# Locating a target effective electron mass among crystals of three elements

The task is to pick, from 10 crystals of three elements, a crystal with an effective electron mass of 0.058 mₑ within 0.010 mₑ. We calculate the effective electron mass with PBEsol+D3(BJ) in VASP, one candidate at a time. Earlier calculations provide the band gap of each candidate, and we list these values here.

```
candidate         structure  band gap (eV)
ZnBeS2                P-4m2           2.87
Al4As3P                Amm2           1.13
LiAlSe2                 R3m           0.89
GaAlSb2              Pmn2_1           0.47
Cd5TeSe4              I-4m2           0.43
CsCdF3     cubic perovskite           3.23
GaAlSb2               P-4m2           0.47
AlGa2N3              P6_3mc           2.60
AlGa2P3              P6_3mc           1.30
AlGa2As3             P6_3mc           0.88
```

Since earlier results for crystals of three elements show that a larger band gap mostly goes with a larger effective electron mass, this trend serves as a guide in the search. We begin with CsCdF3, which gives 0.393 mₑ. The result is too high. Following the rule of thumb, we pick GaAlSb2 (Pmn2_1), which has a smaller band gap of 0.47 eV, and obtain 0.147 mₑ. Since the result is too high, we move to Cd5TeSe4, whose band gap of 0.43 eV is smaller. Its result is 0.048 mₑ. This is the crystal we wanted, and the search ended after three runs.